# Which pressure gives H6C14SN2OF2 (P-1) the lattice parameter b we want

For H6C14SN2OF2 (P-1), I look for the pressure at which the lattice parameter b comes to 7.55 Å, within 0.02 Å, using rVV10 in the unnamed code. I can run the calculations at 0, 1, 2, 3 and 4 GPa and at no other settings.

At 0 GPa, the first run comes out at 7.82 Å. So far the value comes out too high. I choose 1 GPa next because pressure usually shortens the lattice parameters, and it gives 7.70 Å.

From the last two runs, a linear estimate gives about 2.3 GPa. The nearest available setting is 2 GPa, and there I get 7.61 Å. The linear estimate from the last two runs puts the target at about 2.7 GPa. At 3 GPa, the closest setting I can use, the value is 7.55 Å. That is within the tolerance, and the search stops here.